Screening crystals that contain nitrogen for a wanted band gap

Among 12 crystals that contain nitrogen, one with a band gap of 1.758 eV (tolerance 0.100 eV) is sought. Each candidate is calculated in turn with PBE+D3 in SIESTA 5.4.2.

Earlier calculations give the volume per atom of each candidate:

```
candidate    structure  volume per atom (Å³)
Ga3InN4          P-43m                 12.74
AlIn2N3           P3m1                 14.17
GaInN2          Pmc2_1                 13.78
GaN        zinc blende                 11.70
Zn2SiGeN4           Pc                 11.09
B2PN                Cm                  9.80
SnNCl             P3m1                 18.78
ZnSiN2             R3m                 10.65
InAlN2              Cm                 13.11
LiH2N             Pccn                  7.17
LiH2N             Fddd                  7.58
AlBAsN           P-6m2                 16.59
```

Earlier results for crystals that contain nitrogen show that those with a larger volume per atom mostly have a smaller band gap. This guides the choice.

LiH2N (Fddd) comes first and yields 3.389 eV.

The result is too high. Ga3InN4, with the larger volume per atom of 12.74 Å³, follows and gives 0.964 eV.

A linear estimate places the target near a volume per atom of 11.05 Å³. Of the remaining candidates, Zn2SiGeN4 (11.09 Å³) is closest and yields 2.555 eV.

Linear estimate from the last two results: volume per atom about 11.92 Å³. Closest remaining: GaN at 11.70 Å³, result 1.708 eV.

This is the crystal sought. The search took four runs.